Which of 16 crystals that contain titanium has a mean nearest-neighbour distance of 2.208 Å, within 0.020 Å? To answer this, the mean nearest-neighbour distance is computed for each candidate in turn, with rigid-ion Morse in LAMMPS. The candidates and their known mean atomic mass are listed below.

```
candidate     structure  mean atomic mass (u)
Mg2TiGeO6        P4/mmm                    27
TiSi2SnO8         P-4m2                    29
Ti3SiO8            P3m1                    25
ZrTiO4         I4_1/amd                    34
BaSr2TiSn2O9      P-3m1                    49
Zr2TiO6           P-3m1                    36
SrTiFe2O6            R3                    34
TiGeO4             Imm2                    31
TiGe2O6            C222                    32
ZrTiO4            I-4m2                    34
Ti2GeO6            C222                    29
BaCaTi2O6         Fm-3m                    37
CaTi2ZnO6        P4/mmm                    30
ZrTi3O8            P2/m                    30
Ba3TiO5          I4/mcm                    60
TiSiO4              R3m                    23
```

In selecting candidates, use was made of the observation that crystals that contain titanium with a higher mean atomic mass mostly have a larger mean nearest-neighbour distance, according to earlier results.

The search begins with CaTi2ZnO6, which gives 2.073 Å. The result lies below the target, so BaCaTi2O6, whose mean atomic mass is higher at 37 u, is calculated next. It yields 2.129 Å. From the last two results, a linear estimate gives a mean atomic mass of roughly 47 u. The nearest remaining candidate, BaSr2TiSn2O9, has 49 u and gives 2.166 Å. Since the result is too low, Ba3TiO5 is chosen next for its higher mean atomic mass of 60 u. Its calculated value is 2.208 Å. This crystal is therefore the one sought.